Here the search runs over crystals, not settings: 13 crystals of space group P3m1, each calculated in turn with r2SCAN+rVV10 in VASP 6.6.1, until one has a volume per atom of 30.3 Å³ within 0.7 Å³.

For guidance we use the mean atomic mass, which is known for all candidates:

```
candidate    mean atomic mass (u)
AlSiPbH                        66
TaSn2Se4S2                     89
WMo3Te7Se                     120
TaNbTeSe3                     106
NbMo2Te4Se2                   106
GeBi2Sb2S7                     80
SnBiBr                        136
Si6GeC5                        25
SiGe3C2                        45
GeBi3SbTe7                    143
Al2PN                          25
ReWSe2S2                       99
PbI2                          154
```

Earlier results for crystals of space group P3m1 show that those with a higher mean atomic mass mostly have a larger volume per atom. We use this to guide the choice.

We start with PbI2. Its volume per atom comes out as 42.7 Å³.

The result is above the target, so we move to a lower mean atomic mass. The crystal TaSn2Se4S2, at 89 u, gives 24.0 Å³.

Too low. We pick a crystal with a higher mean atomic mass, WMo3Te7Se (120 u), and get 25.1 Å³.

The result is below the target, so we move to a higher mean atomic mass. The crystal GeBi3SbTe7, at 143 u, gives 33.2 Å³.

The last two results give a linear estimate of about 135 u for the mean atomic mass. Of the remaining crystals, SnBiBr, at 136 u, is nearest, and it gives 30.0 Å³.

This crystal meets the target within the tolerance, and the search ends after five runs.